**Matching a target minimum direct gap within crystals that contain cadmium**

Which of 11 crystals that contain cadmium reaches a minimum direct gap of 1.53 eV, within 0.10 eV? r2SCAN calculations in VASP test one candidate at a time. The structures were relaxed beforehand with PBE, a different method.

Already known for all candidates is the mean atomic mass:

| candidate | structure | mean atomic mass (u) |
|---|---|---|
| Cd2SeS | P-4m2 | 83.96 |
| Mg3Zn2Cd3O8 | Pmm2 | 41.81 |
| Cd3Se2S | Imm2 | 87.87 |
| LiCdPO4 | I-4 | 30.62 |
| MgCdPb2O6 | R3 | 64.71 |
| MgCdSeS | P3m1 | 61.94 |
| Mg6ZnCdO8 | C2/m | 28.23 |
| Mg3Zn3Cd2O8 | P3m1 | 38.87 |
| Mg3CdO4 | P3m1 | 31.17 |
| HfAl2CdO6 | P-3m1 | 44.09 |
| Zn2Cd4TeS5 | P3m1 | 72.36 |

Earlier results for crystals that contain cadmium show that a higher mean atomic mass mostly goes with a smaller minimum direct gap, which guides the choice. First up is Mg3Zn3Cd2O8, at 1.06 eV. The result is too low. Next comes LiCdPO4, whose mean atomic mass is lower (30.62 u). It gives 4.26 eV. The result is too high. Next comes Mg3CdO4, whose mean atomic mass is higher (31.17 u). It gives 1.60 eV. This crystal fits the target, so the search stops here.